Finding the pressure at which Na2LiSc3S6 (P2/m) reaches a target mean nearest-neighbour distance

Question: what pressure gives Na2LiSc3S6 (P2/m) a mean nearest-neighbour distance of 2.513 Å, within 0.006 Å? The runs below use PET-MAD-S 1.6 as implemented in UPET. The settings I can compute are limited to 0, 5, 10 and 20 GPa.

Run one, at 0 GPa: 2.553 Å. So far the result is too high. Because pressure usually brings the atoms closer together, the next run used 10 GPa. It gives 2.483 Å. A linear estimate from the two latest runs gives about 5.7 GPa. The closest setting I can use is 5 GPa. It gives 2.517 Å. The value is close enough to 2.513 Å, so I end the search after three runs.